Search for the share of In replaced by Al that brings the band gap of InN (zinc blende) to 3.14 eV, within 0.20 eV. The values are calculated with r2SCAN+D4 in VASP. Only the following settings are available: 0, 25, 50, 75 and 100 %.

The search begins at 25 %, with a result of 0.89 eV. The result is below the target. To find the direction, a second run is made at 50 %. Result: 1.60 eV.

The value moved toward the target but did not reach it. A run further on, at 100 %, gives 3.94 eV. Draw a straight line through the last two results. It meets the target at roughly 83 %. Next run: 75 %, giving 3.10 eV. The result is close enough to the target 3.14 eV. No further run is needed.